ZrC (rock salt): change in volume per atom controlled by pressure

A series of PBEsol calculations with Quantum ESPRESSO was used to identify the pressure at which the change in volume per atom of ZrC (rock salt) comes to -1.812 %, within 0.300 %. Calculations are available only at the following settings: 5, 10, 15 and 20 GPa.

We began at 15 GPa, which yields -5.514 %. This is too low, and since the direction of change is not yet known, a second run was made at 20 GPa. It gives -7.057 %. A linear estimate from the last two results places the target near 3.0 GPa. At the closest available setting, 5 GPa, we obtain -2.014 %. With the target of -1.812 % reproduced within the tolerance, the search is complete.